### Biaxial strain in the (001) plane needed to reach a target band gap for Ba2Bi2O5 (P2_1/c)

Using VASP 6.6.1 with PBE, we look for the biaxial strain in the (001) plane at which the band gap of Ba2Bi2O5 (P2_1/c) comes to 2.233 eV, to within 0.009 eV. Sampling is restricted to -2.4, -1.2, 0, +1.2 and +2.4 %, with nothing in between.

A first calculation at -1.2 % returns 2.179 eV. One point cannot show which way raises the value, so a second run is made at +1.2 %: 2.090 eV.

A straight line through the last two runs reaches the target at about -2.7 %. The nearest available setting, -2.4 %, gives 2.237 eV. This falls within the tolerance, so the search for 2.233 eV ends with three runs.